The aim of this search is the biaxial strain in the (110) plane that brings the mean nearest-neighbour distance of Ba2ZrTiO6 (P4/mmm) to 2.165 Å within 0.002 Å. All runs use PET-OMat-S+D3(BJ) in UPET 0.3.1. I have set up calculations at -2, -1, 0, +1 and +2 % only. Settings between these values are not possible.

I started at 0 %, which gives 2.186 Å. The value so far was too high. Since stretching a crystal usually moves its atoms apart, I moved to -1 %, on the side this points to, and obtained 2.176 Å.

On a linear estimate through the last two runs, the target lies at about -2.1 %. I used -2 %, the nearest available, and obtained 2.166 Å. With 2.166 Å at -2 %, the target of 2.165 Å is met. In all I made three runs.

Below is the full list of my runs up to this point, given in the order I ran them.

| strain (%) | mean nearest-neighbour distance (Å) |
|---|---|
| 0 | 2.186 |
| -1 | 2.176 |
| -2 | 2.166 |